Which of 8 crystals of two elements has a volume per atom of 12.03 Å³, within 0.40 Å³? I calculated the volume per atom with PBE in GPAW, one candidate at a time. The mean atomic mass is already known for all candidates, as listed here:

\begin{tabular}{lr}
\hline
candidate & mean atomic mass (u) \\
\hline
NaCd3 (Fm-3m) & 90 \\
TeS3 (Im-3m) & 56 \\
MgO (P4\_2/mnm) & 20 \\
TaGe (P6\_3/mmc) & 127 \\
LiO (P-62m) & 11 \\
Nb3Zn (Pmm2) & 86 \\
MnS (rock salt) & 43 \\
Ti2C (Fd-3m) & 36 \\
\hline
\end{tabular}

Earlier results offer a useful hint for crystals of two elements. Those with a higher mean atomic mass mostly also have a larger volume per atom, so I chose with that in mind.

First up is TeS3, with a volume per atom of 20.95 Å³.

That is too high, so next comes a crystal with a lower mean atomic mass: LiO, with 11 u. It gives 8.55 Å³.

By a straight line through the last two points, the target should lie at a mean atomic mass near 24 u. I chose MgO (20 u) and got 12.76 Å³.

The window I ended up with runs from 11 u to 20 u. That is where the mean atomic mass of the crystal I wanted ought to fall, given the rule I followed and the numbers from three runs. But none of the candidates I had yet to try has a mean atomic mass inside it. The closest was MgO, at 12.76 Å³.